The goal is a uniaxial stress of 2.48 GPa for SiCO4 (I4_1md), within 0.20 GPa, by adjusting the strain along [110] under uniaxial stress. The runs below were done with PBEsol in VASP 6.6.1. Of all the settings one might want, only -2.4, -1.2, +1.2 and +2.4 % can actually be computed.

The first run, at +1.2 %, gives 1.17 GPa. So far the result is too low, and because more stretching needs more tensile stress, the search moves to +2.4 %. That run gives 2.39 GPa. That is within tolerance of the target, so the search stops here.